For Os (hcp), the isotropic strain is varied until the pressure is 37.4 GPa within 4.0 GPa. Each run is a PBEsol calculation in the unnamed plane-wave code. The settings open to us are limited to -3, -2.5, -2, -1.5, -1, -0.5, +0.5, +1, +1.5, +2, +2.5 and +3 %.

Starting at +0.5 %: -6.2 GPa.

Compressing the lattice raises the pressure. With the current value too low, that points to -1.5 %, which gives 21.8 GPa.

By a straight line through the last two points, the target lies at about -2.61 %. The run at -2.5 %, the closest setting available, gives 39.3 GPa.

The search ends with this run, as the result lies within the tolerance.

The runs, in the sequence they were carried out:

```
strain (%)  pressure (GPa)
0.5                   -6.2
-1.5                  21.8
-2.5                  39.3
```